For 9 crystals that contain germanium, the aim was to find one with a transverse speed of sound of 1.582 km/s, within 0.090 km/s. The transverse speed of sound was obtained one candidate at a time, with MACE-MPA-0 in MACE 0.3.16.

For each candidate the mean nearest-neighbour distance was known beforehand from earlier calculations, as shown in the following table.

```
candidate,mean nearest-neighbour distance (Å)
PtIr3Si3Ge (Pm),2.438
SiGe2C3 (Cm),1.787
NiPdGe (Pmn2_1),2.462
Pt5IrSiGe2 (Pm),2.458
Si7Ge7SnC (R3m),2.283
Ti3Co3Si2Ge (P-6),2.426
Co8Si7Ge (R3),2.318
CdCu2GeTe4 (Ama2),2.623
Ba4Si3GeO12 (P1),1.858
```

Earlier results for crystals that contain germanium show that those with a larger mean nearest-neighbour distance mostly have a lower transverse speed of sound, and this was used to guide the choice of candidates. For PtIr3Si3Ge, the first candidate, the transverse speed of sound came out as 2.633 km/s. To bring the result down, CdCu2GeTe4 was taken next, as its mean nearest-neighbour distance of 2.623 Å is larger. It gave 1.408 km/s. To bring the result up, NiPdGe was taken next, as its mean nearest-neighbour distance of 2.462 Å is smaller. It gave 1.643 km/s. The target of 1.582 km/s is met within the tolerance, so this crystal is the one that was sought.